Minimum direct gap across crystals of three elements: search for a target value

Among 12 crystals of three elements, I searched for one whose minimum direct gap is 1.05 eV to within 0.20 eV. Each candidate was calculated separately with r2SCAN+rVV10 in the unnamed code.

The table below gives the mean nearest-neighbour distance of each candidate, taken from earlier calculations.

```
candidate         structure  mean nearest-neighbour distance (Å)
Li2Nb4O11              C2/m                                1.836
Cd3Hg2Te5               R3m                                2.822
HgSO4                 F-43m                                1.587
Lu2Zr2O7              Fd-3m                                2.120
Ag2WSe4               I-42m                                2.439
MoTe4Br                 P-1                                2.758
SnPb4S5              I4/mmm                                2.924
K5AgS3                P-62m                                2.869
Ge2CO6                 C222                                1.532
SrTiO3     cubic perovskite                                2.110
CaSnO3                  R-3                                2.097
ScAlN2                P-6m2                                2.032
```

I guide the choice by a trend seen in earlier results for crystals of three elements: those with a larger mean nearest-neighbour distance mostly have a smaller minimum direct gap.

I began with SnPb4S5, whose minimum direct gap I calculated as 0.17 eV.

The result is below the target. Next came MoTe4Br, with a smaller mean nearest-neighbour distance of 2.758 Å, which gave 1.01 eV.

With this result inside the tolerance, I have found the crystal, after two runs.